### Matching the Young's modulus to a target across crystals that contain scandium

Which of 10 crystals that contain scandium has a Young's modulus of 59.96 GPa, within 10.00 GPa? The Young's modulus is calculated with PET-OMat-S+D3(BJ) in UPET 0.3.1, one candidate at a time.

Table: formation energy of each candidate, from earlier calculations.

```
candidate,structure,formation energy (eV/atom)
Y2Sc3N5,R-3m,-2.0056
YSc2AlN4,P4/mmm,-1.7499
YScN2,C2,-1.9777
ScInN2,R3m,-0.8937
Y2ScAlN4,I4/mmm,-1.5740
Sc2Se3,R-3m,-1.6715
YScIn2N4,P4mm,-0.9239
YSc3InN5,I4mm,-1.5808
Sc6AlInN8,Pmmm,-1.7031
Sc2BiSbTe6,Pm,-0.6880
```

Guide for the choice: in earlier results for crystals that contain scandium, the Young's modulus was mostly lower where the formation energy was higher.

Starting with YScN2, the Young's modulus comes out at 321.84 GPa. Above the target. Next is YScIn2N4, whose formation energy is higher at −0.9239 eV/atom, with a result of 264.46 GPa. Too high, so next comes a crystal with a higher formation energy: Sc2BiSbTe6, at −0.6880 eV/atom. It gives 61.04 GPa. The crystal fits the target 59.96 GPa. The search is finished.